For Sn3Se4S2 (single layer), the aim is an electron affinity of 5.74 eV within 0.02 eV. The share of Sn replaced by Ge is varied, and each setting is calculated with LDA in VASP 6.6.1. Before these calculations, all structures were relaxed with PBEsol. The calculations are restricted to the following settings: 0, 33.3, 50 and 83.3 %.

The initial setting is 33.3 %, and it gives 5.69 eV. Because the value lies below the target and the direction is not yet known, we add a run at 83.3 %. It yields 5.87 eV.

Based on a linear estimate through the last two runs, the target should lie at about 47 %. At 50 %, the nearest available setting, the result is 5.75 eV. With 5.75 eV at 50 %, the target of 5.74 eV is reached within the tolerance after three runs.